# Selection of a crystal with a given longitudinal speed of sound from a set of crystals that contain carbon

The task is to identify which of 10 crystals that contain carbon has a longitudinal speed of sound of 7.438 km/s within 0.100 km/s. Candidates are calculated one after another with PET-MAD-S 1.6, using UPET 0.3.1.

The table below summarizes the mean atomic mass of each candidate, which does not need to be calculated.

\begin{tabular}{lrr}
\hline
candidate & structure & mean atomic mass (u) \\
\hline
TaSi2Ge2PbC2 & P2 & 76.7 \\
Ti3Mo3C2N4 & P-3m1 & 42.6 \\
Si7C5 & Cm & 21.4 \\
Hf2Ti6CN3 & C2/m & 58.2 \\
Ti3V3Al2C4 & P-3m1 & 33.2 \\
NbWAsC & Pmma & 90.9 \\
Si5Ge5Sn2C2 & R3m & 54.6 \\
HfTi2C3 & I4/mmm & 51.7 \\
Ti8SeC2S & C222 & 43.2 \\
Zr5CN4 & R-3m & 52.4 \\
\hline
\end{tabular}

Candidates were chosen with reference to earlier results for crystals that contain carbon, which show that a higher mean atomic mass mostly goes with a lower longitudinal speed of sound.

The search is started with Si7C5, which gives 10.146 km/s. With the result above the target, Zr5CN4 is selected next for its higher mean atomic mass of 52.4 u. This yields 7.566 km/s. Based on a straight line through the last two values, the target lies at a mean atomic mass of approximately 53.9 u. The closest candidate not yet calculated is Si5Ge5Sn2C2, at 54.6 u, and its result is 5.670 km/s. The search was concluded without a match. The mean atomic mass required to reach 7.438 km/s was estimated from the preceding results and the guiding rule to lie between 52.4 u and 54.6 u, but none of the untried candidates has a value in that range. The nearest value, 7.566 km/s, was found for Zr5CN4.